Determination of the biaxial strain in the (001) plane at which GaAlN2 (P4/mmm) attains a target Young's modulus

The biaxial strain in the (001) plane at which the Young's modulus of GaAlN2 (P4/mmm) reaches 469 GPa, within 4 GPa, was sought by calculations at the PBEsol level with Quantum ESPRESSO. No runs can be carried out except at -2.4, -1.2, 0, +1.2 and +2.4 %.

The search was started at 0 %. The result was 447 GPa. The first value lies below the target. To establish which way to proceed, a second run was carried out at +2.4 %. The result was 400 GPa. A linear estimate from the two most recent runs gives about −1.1 %. Since −1.2 % is the nearest available setting, it was used. The result was 468 GPa. The tolerance is met, and the search is concluded with three runs in total.